Task: find which of 10 crystals that contain manganese has a degree of spin polarisation near the Fermi level of 66.1 %, within 3.0 %. Degree of spin polarisation near the Fermi level is calculated one candidate at a time with LDA in Quantum ESPRESSO. Structural relaxation was done separately, with PBEsol, before these runs. Mean atomic mass is already known for each candidate:

| candidate | structure | mean atomic mass (u) |
|---|---|---|
| LaMn2Ge2 | I4/mmm | 79 |
| MnAlCo2 | Heusler | 50 |
| MnFeCoSn | F-43m | 72 |
| MnFe | CsCl type | 55 |
| MnCo | CsCl type | 57 |
| Mn3Ni2Pt3 | P4mm | 108 |
| Mn3Cu5Ag2 | P4/mmm | 70 |
| MnAlAu2 | Heusler | 119 |
| MnNi2Pt | Pmm2 | 92 |
| Mn2Ni4AuPd | Pmmm | 81 |

The choice is guided by earlier results for crystals that contain manganese: where the mean atomic mass is higher, the degree of spin polarisation near the Fermi level is mostly lower. The first candidate is LaMn2Ge2, with a degree of spin polarisation near the Fermi level of 14.7 %. MnAlCo2 follows, chosen for its lower mean atomic mass of 50 u. Result: 87.5 %. The last two results, joined by a straight line, point to a mean atomic mass of about 59 u. Next is MnCo (57 u): 81.4 %. A straight line through the last two results puts the target at a mean atomic mass of about 75 u. Closest among those left is MnFeCoSn (72 u), which gives 67.3 %. With this result inside the tolerance, this crystal is the answer. The search ends.